A search was made among 10 crystals that contain indium for an elastic constant C44 of 50 GPa, within 2 GPa, with each candidate calculated in turn using MACE-MPA-0 in MACE. Earlier calculations had already provided the formation energy for each candidate, as shown below.

```
candidate    structure  formation energy (eV/atom)
AlIn2BSb4        P-4m2                        0.12
InB6Sb5P2          R3m                        0.25
AlInO3             R32                       -2.36
Li4GaIn2Bi        R-3m                       -0.30
In3Te2S         I4/mmm                       -0.32
Al3Ga4InSb8       P3m1                       -0.16
LiInAgPd         F-43m                       -0.40
Ga3InB           Pm-3m                        0.32
Ga5InAs4P2          R3                       -0.34
GaIn3As4          P3m1                       -0.26
```

In earlier results for crystals that contain indium, crystals whose formation energy was higher mostly had a lower elastic constant C44. Candidates were chosen with this in mind. For In3Te2S, the first candidate, the calculated elastic constant C44 was 10 GPa. The value lay below the target, so the search moved to a lower formation energy. For AlInO3, with -2.36 eV/atom, the calculation gave 80 GPa. To lower the result, a candidate with a higher formation energy was selected, namely LiInAgPd (-0.40 eV/atom). It gave 50 GPa. At 50 GPa, the result for LiInAgPd met the target of 50 GPa. In total, three runs had been made.